Adjustment of share of Si replaced by Sn to reach a prescribed density for SiO2 (Fd-3m)

Sought is the share of Si replaced by Sn at which SiO2 (Fd-3m) has a density of 2.594 g/cm³, within 0.050 g/cm³. Calculations with r2SCAN in VASP 6.6.1 are used. Only 0, 25, 50, 75 and 100 % are supported as settings for new runs.

At 25 %, a value of 2.365 g/cm³ is obtained. This is too low, and the direction is not yet known, so a second run is made at 75 %. It gives 2.804 g/cm³. A linear estimate from the last two runs puts the target near 51 %. At 50 %, the closest setting available, 2.620 g/cm³ is obtained. Since the target is reached within the tolerance, the search is complete.